## Finding a wanted Debye temperature among crystals that contain nitrogen

The task is to find, among 11 crystals that contain nitrogen, a crystal whose Debye temperature is 318.12 K to within 20.00 K. I run PET-MAD-S 1.6 calculations in UPET 0.3.1 for one candidate after another. The following list shows the mean atomic mass of all candidates, which is available before the search begins.

| candidate | mean atomic mass (u) |
|---|---|
| TiNb2CN2 (I4/mmm) | 45.6 |
| Sr3SbN (Pm-3m) | 79.7 |
| YScIn2N4 (P3m1) | 52.4 |
| YAl4GaN6 (Cm) | 29.2 |
| Sc3AlN4 (Pmmm) | 27.2 |
| Al4PN3 (P-43m) | 22.6 |
| HfNF (P-1) | 70.5 |
| Ga3AsN2 (Imm2) | 52.0 |
| ScGa2In3N6 (Cm) | 51.1 |
| Sc2Al2InN5 (R-3m) | 32.9 |
| ZrHfNbN3 (Imm2) | 67.4 |

I choose the next candidate using a trend from earlier results: in crystals that contain nitrogen, a higher mean atomic mass mostly comes with a lower Debye temperature.

The first candidate is Sc2Al2InN5. Its Debye temperature comes out as 809.97 K.

That is too high, so I turn to a crystal with a higher mean atomic mass: Sr3SbN, whose mean atomic mass is 79.7 u. It gives 306.97 K.

This is the crystal I was looking for, so the search ends here.